## Screening films with (10-10) faces for a target ionisation energy

We have 16 films with (10-10) faces and want one with an ionisation energy of 6.08 eV, allowing 0.07 eV. Calculations with r2SCAN in the unnamed code are made for one candidate at a time. The crystal structures used here had been relaxed beforehand with PBE. Below is the band gap of each candidate, taken from earlier calculations.

| candidate | crystal structure | film | band gap (eV) |
|---|---|---|---|
| CdS(10-10) | wurtzite | 10.9 Å | 1.831 |
| SiGe(10-10) | R-3m | 4.6 Å, H-capped | 2.264 |
| MgZn3CdGeO6(10-10) | – | 10 Å, Ge at the surface | 1.631 |
| MgZn3CdCuO6(10-10) | – | 10 Å, Cu at the surface | 0.970 |
| MgZn3CdHgO6(10-10) | – | 10 Å, Hg at the surface | 1.583 |
| Ge(10-10) | R-3 | 6.5 Å, H-capped | 1.076 |
| Zn4NiO5(10-10) | – | 14 Å, Ni at the surface | 1.103 |
| CdPbTe2(10-10) | R-3m | 3.9 Å | 0.350 |
| CoF3(10-10) | R-3c | 7.4 Å | 0.979 |
| Zn4CdO5(10-10) | – | 14 Å, Cd at the surface | 0.792 |
| AlGa5N6(10-10) | P31m | 4.8 Å | 1.662 |
| HgTe(10-10) | P3_221 | 5.5 Å | 0.422 |
| MgZn4O5(10-10) | – | 14 Å, Mg at the surface | 1.513 |
| Ga5InAs3P3(10-10) | P31m | 18.1 Å | 1.327 |
| Al5InN6(10-10) | P31m | 9.6 Å | 2.830 |
| ZnS(10-10) | P6_3mc | 10.0 Å | 2.366 |

A useful guide comes from earlier results for films with (10-10) faces. Those with a larger band gap mostly have a higher ionisation energy, so we pick candidates with this in mind. We begin with MgZn4O5(10-10), for which the calculation gives 5.30 eV. The result is below the target. We therefore try SiGe(10-10), with a larger band gap of 2.264 eV, and obtain 5.27 eV. The result for SiGe(10-10) moved away from the target, against the rule of thumb, so the band gap is not all that counts. We continue the search. We fall short of the target, so the next candidate is Al5InN6(10-10), with a larger band gap of 2.830 eV. Its result is 6.26 eV. Too high, then, and so the next candidate should have a smaller band gap. We take ZnS(10-10) (2.366 eV) and find 6.09 eV. The search is finished, since this crystal comes close enough to 6.08 eV. It took four runs.